For Sr2ZnMoO6 (Fm-3m), I'm looking for the biaxial strain in the (110) plane that gives a mean nearest-neighbour distance of 2.078 Å ± 0.002 Å, using PET-MAD-S 1.6 in UPET. Calculations were possible at -3, -2, -1 and 0 %, and at no other settings.

Starting at −1 % gives 2.089 Å. The value so far is too high. Since stretching a crystal usually moves its atoms apart, the next run goes to −2 %, which gives 2.077 Å. Close enough to the target of 2.078 Å. Done after two runs.